Using PBE in VASP 6.6.1, I searched for the biaxial strain in the (001) plane at which the density of WO3 (ReO3 type) equals 6.701 g/cm³, within a tolerance of 0.030 g/cm³. Only the settings -2, -1, 0, +1 and +2 % can be run, and no values in between.

A first run at +2 % gave a value of 6.581 g/cm³. It is known that stretching a crystal usually lowers its density. As the value was too low, the next run used +1 %, and the result was 6.703 g/cm³. As this is within the tolerance, no further runs were needed. The search took two runs in total.